### Volume per atom of KNaHf4Bi2O12 (Pmm2) as a function of biaxial strain in the (100) plane

Calculations with SevenNet-l3i5 in SevenNet 0.13.0 were used to determine the biaxial strain in the (100) plane at which the volume per atom of KNaHf4Bi2O12 (Pmm2) reaches 14.484 Å³, within 0.020 Å³. No settings other than -1, -0.5, 0, +0.5 and +1 % were considered in the calculations.

The first run, at 0 %, gives 14.318 Å³. The next run used +0.5 %, which gave 14.406 Å³. This setting was chosen on the side indicated by physics, since stretching a crystal usually gives it more volume and the preceding value was too low. The target is estimated at about +0.94 % by a straight line through the two latest runs. The nearest setting that can be used is +1 %, and it gives 14.493 Å³. This value lies within the tolerance, so the search was concluded after three runs.